Our aim is an elastic constant C33 of 75 GPa for CaGaSiH (P3m1), within 1 GPa. The setting to vary is the biaxial strain in the (0001) plane, and each run is a PBEsol calculation in Quantum ESPRESSO 7.5. Runs can be done at -3, -1.5, 0, +1.5 and +3 %, but not at any setting in between or beyond.

At 0 %, the first result is 69 GPa. Since the result is too low and the direction is not yet known, we make a second run at -1.5 %. The result is 75 GPa. This lies within the tolerance, and we stop here after two runs.